# Finding a target density of states near the Fermi level among films that contain niobium

Among 10 films that contain niobium, one is sought whose density of states near the Fermi level lies within 0.020 states/eV per atom of 0.479 states/eV per atom. Candidates are calculated one after the other, using r2SCAN in the unnamed code. Below is the mean nearest-neighbour distance for every candidate. These values were calculated earlier.

\begin{tabular}{lrrr}
\hline
candidate & crystal structure & film & mean nearest-neighbour distance (Å) \\
\hline
ScNbSi2(010) & Pmc2\_1 & 5.2 Å & 2.5216 \\
Ta2NbW5(100) & I4/mmm & 4.5 Å & 2.6383 \\
TaNb2P3(11-20) & P-6m2 & 10.0 Å & 2.4937 \\
Ta5Nb10As6N9(10-10) & – & 7 Å, As at the surface & 2.2992 \\
NbO(110) & Pm-3m & 16.8 Å & 2.0821 \\
NbWO4(010) & Cmmm & 14.1 Å & 1.9605 \\
TiNbSiGe(010) & Cm & 3.6 Å & 2.5365 \\
NbWO2(110) & – & 8 Å, W at the surface & 2.0750 \\
NbS(10-10) & NiAs type & 16.9 Å & 2.4629 \\
NbN(110) & zinc blende & 16.8 Å & 2.0067 \\
\hline
\end{tabular}

Earlier data on films that contain niobium link the mean nearest-neighbour distance to the density of states near the Fermi level. A larger mean nearest-neighbour distance there mostly means a higher density of states near the Fermi level. This directs the search. The first run is for NbWO2(110). Its density of states near the Fermi level is 0.449 states/eV per atom. The result is below the target. The next candidate should have a larger mean nearest-neighbour distance. NbO(110), at 2.0821 Å, gives 0.449 states/eV per atom. Too low. Ta5Nb10As6N9(10-10) is chosen next for its larger mean nearest-neighbour distance of 2.2992 Å. The result is 0.469 states/eV per atom. The search ends with this crystal, after three runs. Its result is within the tolerance.